**Picking a crystal from crystals that contain barium to match a set volume per atom**

The task is to pick from 11 crystals that contain barium one whose volume per atom is 12.690 Å³, to within 0.300 Å³. I run MACE-MPA-0 calculations in MACE for one candidate after another. Below is the mean atomic mass of every candidate, known before the search.

| candidate | structure | mean atomic mass (u) |
|---|---|---|
| Ba2NbInO6 | P4/mmm | 58 |
| Ba3ZrNbSnO9 | Amm2 | 57 |
| Ba3CaTa2O9 | P-3m1 | 64 |
| BaHBr | P4/nmm | 73 |
| Ba3GaO5 | I4/mcm | 62 |
| BaCa2Ru3O9 | P4/mmm | 44 |
| BaSr2Hf3O9 | P-3m1 | 66 |
| BaSrHfSnO6 | P4_2/mmc | 62 |
| Ba2O3 | I4_1md | 65 |
| BaYCu2O5 | P4/mmm | 48 |
| Ba2PdO3 | Immm | 72 |

Among crystals that contain barium, a higher mean atomic mass has mostly gone with a larger volume per atom in earlier results, and this guides my choice.

First I calculate Ba2O3: 19.552 Å³. The value is too high, so the next candidate is BaYCu2O5, with a lower mean atomic mass of 48 u. It yields 12.801 Å³. With this I have found the crystal for the target of 12.690 Å³ after two runs.